This section determines, by rigid-ion Morse calculations in LAMMPS, the pressure that brings the density of Mg2Zn5O7 (R3m) to 5.04 g/cm³ within 0.02 g/cm³. Calculations are available only at the following settings: 0, 4, 8, 12 and 16 GPa.

At 0 GPa the calculation yields 4.91 g/cm³. The setting 4 GPa is chosen next, since the value so far is too low and pressure raises the density. The calculation at 4 GPa gives 5.04 g/cm³. With this result the target of 5.04 g/cm³ is reached within the tolerance, and the search stops.